At which biaxial strain in the (001) plane does the density of Ru2SiGe (P2_1) reach 9.279 g/cm³, within 0.006 g/cm³? PBEsol calculations in the unnamed plane-wave code answer this. The entries for this crystal cover 0, +0.5, +1 and +1.5 % and no other settings.

At 0 %, the starting point, the result is 9.318 g/cm³. The current result is too high, and stretching a crystal usually lowers its density. The search therefore moves to +0.5 %. This gives 9.278 g/cm³.

The result lies within the tolerance, and the search stops here. By interpolation between runs, 9.279 g/cm³ corresponds to roughly +0.488 %.